The task is to find the strain along [100] under uniaxial stress at which Y4AlPd4Bi (P4/m) has a volume per atom of 22.12 Å³, within 0.02 Å³. The runs use PW91 in SIESTA. Runs can be made only at -3, -1.5, 0, +1.5 and +3 %. Settings in between cannot be run.

First run: 0 %, giving 22.32 Å³. Because stretching a crystal usually gives it more volume and the current value is too high, the next setting to try is -1.5 %. This yields 22.23 Å³. By a linear estimate the target lies near -3.3 %. The nearest setting available is -3 %. Result: 22.13 Å³. The tolerance is met. The search stops here.